We have 13 crystals of three elements and want the one whose transverse speed of sound is 2.68 km/s, give or take 0.10 km/s. Each candidate is calculated separately with PET-MAD-S 1.6 in UPET.

The mean atomic mass of each candidate, known in advance, is listed here.

```
candidate,structure,mean atomic mass (u)
Zr4TiC5,C2/m,47.3
KYS2,R-3m,48.0
SrSnSe2,Fd-3m,91.1
Ag6SnBi,Pmm2,121.9
YGa2N3,P-3m1,45.1
Cd8Se5S3,C2/m,86.9
GaCuO2,R-3m,41.3
B2TeS2,I4_1md,42.7
Ge4TeS3,Pm-3m,64.3
Cd2SnS3,P2_1/m,73.3
In4B3P7,R3m,50.6
Si3Ge5Pb2,I-4m2,86.2
RbK3Bi8,P-4m2,156.2
```

A rule of thumb from earlier work on crystals of three elements: where the mean atomic mass is higher, the transverse speed of sound is mostly lower. This guides the choice here.

1. The first candidate is GaCuO2, and its transverse speed of sound comes out at 3.29 km/s.
2. That is too high, so the next candidate should have a higher mean atomic mass: Ge4TeS3, with 64.3 u. It gives 2.62 km/s.

So this crystal is the one, found after two runs.